### Mean nearest-neighbour distance of Ga2TeSe (P3m1) as a function of pressure

The aim here is to find the pressure at which Ga2TeSe (P3m1) has a mean nearest-neighbour distance of 2.454 Å, give or take 0.003 Å. Each run uses PBE+D3(BJ) in GPAW. For this, the options are 0, 2, 4 and 6 GPa, with nothing outside that list.

First up is 0 GPa, giving 2.517 Å. The current value is too high. It is known that pressure usually brings the atoms closer together, so 2 GPa is the sensible next setting. It gives 2.493 Å.

Drawing a straight line through the last two results puts the target near 5.2 GPa. We run the nearest available setting, 6 GPa, and get 2.456 Å. This is close enough to 2.454 Å, and the search ends.

All of the runs above appear in the following table, in order of execution.

```
pressure (GPa),mean nearest-neighbour distance (Å)
0,2.517
2,2.493
6,2.456
```